# Adjusting the pressure to reach a set mean nearest-neighbour distance in WSi2 (I4/mmm)

To establish the pressure that gives WSi2 (I4/mmm) a mean nearest-neighbour distance of 2.5824 Å (tolerance 0.0020 Å), a series of r2SCAN calculations was performed with GPAW 26.7.0. Runs are available at 0, 5, 10, 15 and 20 GPa and at no other settings.

At 20 GPa, the initial run gave a value of 2.5500 Å. It is known that pressure usually brings the atoms closer together. With the current value too low, the search moved to 10 GPa, where the result was 2.5703 Å. The last two results, joined by a straight line, point to about 4.0 GPa. A calculation at the nearest available setting, 5 GPa, gave 2.5816 Å. The result is within the tolerance, and no further runs were needed. In total the search took three runs.